### Setting the minimum direct gap of Ga6AsP5 (P3m1) through the biaxial strain in the (0001) plane

The minimum direct gap of Ga6AsP5 (P3m1) is to be brought to 1.50 eV, within 0.02 eV. The required biaxial strain in the (0001) plane is found by runs with HSE06@PBE, done in GPAW. Relaxation of the structures was done beforehand, with PBE. No settings other than -1, 0, +1 and +2 % can be used for the runs.

First, 0 % is tried. It gives 1.67 eV. This is too high. From one run, the direction is not known. So a second run is made at +1 %. It gives 1.51 eV. The result is close enough to 1.50 eV, and the search is complete.